For BaNi2SbAs (I4mm), I searched for the strain along [001] under uniaxial stress that gives a density of 6.843 g/cm³ within 0.006 g/cm³, using PBE in SIESTA 5.4.2. The setting can only take the values 0, +1.5, +3 and +4.5 %.

The initial calculation at 0 % gives 6.929 g/cm³. The last value is too high, and stretching a crystal usually lowers its density. The next setting is therefore +1.5 %, with a result of 6.884 g/cm³. The last two runs, joined by a straight line, reach the target at roughly +2.9 %. At +3 %, the nearest possible setting, the result is 6.846 g/cm³. That is close enough to 6.843 g/cm³ to be within the tolerance, so no further runs are needed.